### Control of the mean nearest-neighbour distance of Sc3Zn2InO8 (Cm) through the biaxial strain in the (010) plane

At which biaxial strain in the (010) plane does the mean nearest-neighbour distance of Sc3Zn2InO8 (Cm) come to 2.0517 Å, within 0.0005 Å? We answered this with PBE calculations in VASP. Only 0, +0.5, +1 and +1.5 % are available as settings for the runs.

At +1.5 %, the result is 2.0551 Å. The current result is too high. Because stretching a crystal usually moves its atoms apart, the search moved to +0.5 %, which gave 2.0486 Å. A straight line through the last two runs reaches the target at about +0.98 %. The nearest available setting is +1 %, which gives 2.0518 Å. This is within the tolerance, and the search ends.